A target refractive index among crystals that contain beryllium

The question is which of 10 crystals that contain beryllium has a refractive index of 3.8, within 0.1. The refractive index is calculated with PBE in Quantum ESPRESSO, one candidate at a time. Earlier calculations give the band gap for every candidate. They are listed here.

| candidate | band gap (eV) |
|---|---|
| BeCdSi2P4 (I-4) | 1.364 |
| ZnBeS2 (P-4m2) | 3.173 |
| LiBeP (P4/nmm) | 1.156 |
| BeSe (wurtzite) | 3.315 |
| ZnBeCdS3 (P3m1) | 1.735 |
| BeF2 (P3_121) | 8.224 |
| LiBeAs (P4/nmm) | 0.999 |
| LiBeSb (P6_3/mmc) | 0.961 |
| BeF2 (fluorite) | 6.140 |
| Be2SeS (P-4m2) | 2.512 |

Candidates are chosen with one trend in mind. In earlier results for crystals that contain beryllium, those with a larger band gap mostly show a lower refractive index.

The first crystal tried is BeF2 (P3_121), with a refractive index of 1.3.

The last result is too low. A smaller band gap should help, so LiBeSb (0.961 eV) is calculated. It gives 3.8.

The result is within the tolerance of the target. This crystal is the answer, found after two runs.